The lattice parameter a of NaGaS2 (I-42d) and the share of Na replaced by Li needed to hit the target

The question was what share of Na replaced by Li brings the lattice parameter a of NaGaS2 (I-42d) to 5.90 Å, give or take 0.04 Å. I searched for the answer with PBEsol in GPAW 26.7.0. The settings available to me are 0, 25, 50, 75 and 100 %, and nothing in between.

My first run, at 100 %, gave 5.59 Å. The value from my first run was too low, and that run had used the last setting available in that direction. That left one side only, so I tried 75 % and got 5.78 Å. A linear estimate from the two latest runs gives about 59 %. The nearest available setting is 50 %, and there the result was 6.00 Å. I ended without a setting that works. 50 % and 75 % are adjacent settings whose results bracket 5.90 Å, yet both miss the tolerance. 50 % comes closest at 6.00 Å, and interpolating linearly puts the target near 61 %.